Which of 13 crystals of space group Cm has a formation energy of -2.11 eV/atom, within 0.08 eV/atom? To find out, the formation energy is calculated with PBEsol+D3(BJ) in SIESTA 5.4.2, one candidate at a time. The table below gathers the mean nearest-neighbour distance of each candidate, taken from earlier calculations.

```
candidate	mean nearest-neighbour distance (Å)
AlGa3In2N6	1.9595
Al5Sb2As3	2.4926
In2SeS	2.5640
Al2SeS	2.3546
In5Sb2As3	2.6623
Ga2SeS	2.3763
AlGa2InO6	1.8629
Al3In2Sb2As3	2.5307
Cd2Hg6SeS7	2.5255
In2SiGeO7	1.7751
AlGaInN3	1.9426
AlIn4Sb2As3	2.5980
Zn2Al3InO8	1.9065
```

Among crystals of space group Cm, the mean nearest-neighbour distance and the formation energy tend to rise together in earlier results, so a larger mean nearest-neighbour distance points to a higher formation energy. This helps decide where to look.

To start with, AlGaInN3 is calculated and gives -0.87 eV/atom. Being too high, the result points towards a smaller mean nearest-neighbour distance, so In2SiGeO7 is tried next. Its mean nearest-neighbour distance is 1.7751 Å, and it yields -2.06 eV/atom. The search ends with In2SiGeO7, which gives -2.06 eV/atom, close enough to -2.11 eV/atom, after two runs in all.